**Search of films with (11-20) faces for a wanted minimum direct gap**

Among 13 films with (11-20) faces, one with a minimum direct gap of 3.188 eV, within 0.100 eV, was to be found. Candidates were calculated one at a time with r2SCAN+D3(BJ)-ATM in the unnamed code.

Earlier calculations have already provided the mean nearest-neighbour distance of every candidate. These values are listed here:

```
candidate          crystal structure    film  mean nearest-neighbour distance (Å)
SrTa2O6(11-20)                 P-31m  10.6 Å                                 1.97
In4AsP3(11-20)                  P3m1   4.2 Å                                 2.50
GaIn4P5(11-20)                   R3m   6.1 Å                                 2.47
AlInSbAs(11-20)                 P3m1  15.3 Å                                 2.54
Ga2BSbAs2(11-20)                P3m1   9.7 Å                                 2.27
LiTaO3(11-20)                    R3c   7.8 Å                                 1.90
AlGaCu2O4(11-20)               P-3m1   7.4 Å                                 1.84
LaAlO3(11-20)                   R-3c  10.7 Å                                 1.97
RbBrO3(11-20)                    R3m   6.1 Å                                 1.90
Zr2AuIrSn2(11-20)                R3m   4.5 Å                                 2.63
InP(11-20)                  wurtzite   8.4 Å                                 2.51
KBrO3(11-20)                     R3m   8.9 Å                                 1.89
Y2O3(11-20)                    P-3m1   9.2 Å                                 2.20
```

Among films with (11-20) faces, earlier results indicate that the minimum direct gap is mostly smaller where the mean nearest-neighbour distance is larger. This served as a guide in the search.

1. A value of 0.272 eV was obtained for Zr2AuIrSn2(11-20), the first candidate.
2. To bring the result up, Y2O3(11-20) was taken next, as its mean nearest-neighbour distance of 2.20 Å is smaller. It gave 3.202 eV.

With this value the target of 3.188 eV is reached within the tolerance, and this crystal was taken as the answer after two runs.